## Search over biaxial strain in the (010) plane for a chosen volume per atom of AlGa3AsP3 (Cm)

The task is to find the biaxial strain in the (010) plane at which the volume per atom of AlGa3AsP3 (Cm) reaches 21.05 Å³, within 0.09 Å³. Each run is a PBEsol calculation in VASP 6.6.1. Only the settings -1.5, 0, +1.5 and +3 % are supported for runs.

The first run, at 0 %, gives 20.79 Å³.

+1.5 % is chosen next because the value is too low and stretching a crystal usually gives it more volume. The calculation returns 21.24 Å³.

Between 0 % and +1.5 % the result passes the target of 21.05 Å³, but both values stay outside the tolerance and no further setting is available. The best result is 21.24 Å³, at +1.5 %. A straight line through the two results reaches the target at about +0.9 %.